### Searching crystals that contain silicon for a given density

Which of 9 crystals that contain silicon has a density of 10.37 g/cm³, within 0.30 g/cm³? The density is calculated with revPBE+D3(BJ) in VASP, one candidate at a time. Below, each candidate is listed with its mean atomic mass, which is known beforehand.

```
candidate          mean atomic mass (u)
SiC (wurtzite)                       20
GaIr3Si2 (P6/mmm)                   117
MoSi2 (P6_222)                       51
Ni2Si (Pnma)                         48
SiC (zinc blende)                    20
WSi2 (P6_222)                        80
HfSiO4 (I4_1/amd)                    45
TiSi2 (Fddd)                         35
SiO2 (P3_221)                        20
```

Among crystals that contain silicon, a higher mean atomic mass mostly goes with a higher density, according to earlier results. We use this to choose the next candidate.

1. First, HfSiO4 is calculated. The result is 6.93 g/cm³.
2. This is too low, so the next candidate should have a higher mean atomic mass: WSi2, with 80 u. It gives 10.26 g/cm³.

Since this result lies within the tolerance, this crystal is the one sought.